This search asks which of 10 sheets that contain phosphorus has a minimum direct gap of 1.8 eV to within 0.1 eV. Candidates are calculated one by one with PBE+D3(BJ), using GPAW. The table below lists the mean nearest-neighbour distance of each candidate, taken from earlier calculations.

| candidate | form | mean nearest-neighbour distance (Å) |
|---|---|---|
| Si2AsP | single layer | 2.30 |
| ZnAl2P2I2 | 2 layers | 2.41 |
| ZrPCl | single layer | 2.58 |
| ZrPI | 2 layers | 2.70 |
| ZnPS3 | 3 layers | 2.14 |
| Si3Ge3As2P4 | single layer | 2.32 |
| Ta2BiPS4O4 | single layer | 2.07 |
| PtPBr | 3 layers | 2.48 |
| ZnPTe3 | 2 layers | 2.49 |
| MoPBr | single layer | 2.51 |

In earlier results for sheets that contain phosphorus, a larger mean nearest-neighbour distance usually came with a smaller minimum direct gap. The search makes use of this.

Our first choice is ZrPI, with a result of 0.8 eV.

That falls short. A crystal with a smaller mean nearest-neighbour distance is next, namely ZnAl2P2I2 at 2.41 Å, giving 1.4 eV.

This is too low, so we go to a crystal with a smaller mean nearest-neighbour distance: Si2AsP, whose mean nearest-neighbour distance is 2.30 Å. It gives 1.7 eV.

So this is the crystal that matches the target of 1.8 eV, and the search ends.